**Finding the right biaxial strain in the (10-10) plane for a chosen in-plane stress in ScInS2 (P6_3/mmc)**

We look for the biaxial strain in the (10-10) plane that gives ScInS2 (P6_3/mmc) an in-plane stress of 1.2 GPa, within 0.1 GPa. Each run is a PBEsol calculation in GPAW. Runs were possible at a fixed set of settings only. These were -1, -0.5, +0.5 and +1 %.

At +0.5 %, the calculation gives 0.6 GPa. The current value is too low. Here the physics helps, since more stretching needs more tensile stress. The next setting is therefore +1 %. It gives 1.2 GPa. That meets the target of 1.2 GPa, so the search is over.